Goal: the share of Lu replaced by Ti at which the mean nearest-neighbour distance of LuN (rock salt) reaches 2.21 Å, within 0.01 Å. Calculations with PET-OMAD-S in UPET 0.3.1 answer this. The available settings are limited to 0, 25, 50, 75 and 100 %.

The first run, at 75 %, gives 2.16 Å. The value is too low. With one run the direction is unknown, so we try 25 %, which gives 2.28 Å. A linear estimate from the last two runs puts the target near 54 %. We run at 50 %, the closest available setting, and get 2.21 Å. The target, 2.21 Å, is met within tolerance. Search complete.